Finding the biaxial strain in the (001) plane at which the density of Mg2ZnO3 (C2/m) is 4.683 g/cm³, within 0.010 g/cm³, took several rigid-ion Morse calculations in LAMMPS, which I describe below. The settings open to us are -1.5, -0.75, 0, +0.75 and +1.5 %, and no other values can be run.

To begin with I tried 0 %, which gave 4.785 g/cm³. The value so far was too high, and since stretching a crystal usually lowers its density, the next setting had to lie on the side that corrects this. I chose +1.5 %, which gave 4.689 g/cm³. Since this lies within the tolerance, the search was complete after two runs.